Which of the crystals of four elements has the wanted formation energy

The question is this. Which of 13 crystals of four elements has a formation energy of -2.0229 eV/atom, within 0.0700 eV/atom? The formation energy is calculated for one candidate at a time, with r2SCAN in VASP.

The mean atomic mass requires no new calculation. The table shows it for every candidate.

\begin{tabular}{lrr}
\hline
candidate & structure & mean atomic mass (u) \\
\hline
Rb2ZnCuCl6 & P-3m1 & 51.26 \\
HfTi3NbN5 & Imm2 & 48.50 \\
La2YAl3O9 & P4/mmm & 39.44 \\
Cs3Mg3Br5Cl4 & P-1 & 67.53 \\
SnPb4Se2S3 & I4mm & 120.16 \\
Ta2MoCN2 & Amm2 & 82.98 \\
MgZn2Se2S & P3m1 & 57.51 \\
AlGa2BAs4 & Cm & 59.62 \\
MgZnIN & R3m & 57.65 \\
VWSi2Ge2 & P4/mmm & 72.70 \\
Al5GaSb2As4 & Pmm2 & 62.32 \\
Cd2Hg2Te3Se & Cm & 135.97 \\
Li8SeS3O16 & P1 & 17.38 \\
\hline
\end{tabular}

The choice is guided by a trend. For crystals of four elements, those with a higher mean atomic mass mostly show a higher formation energy. The search starts with MgZn2Se2S, which gives -0.8788 eV/atom. Too high. We move to a lower mean atomic mass and select Li8SeS3O16, with 17.38 u. There the value is -1.9766 eV/atom. The result matches the target of -2.0229 eV/atom. This crystal is the one sought.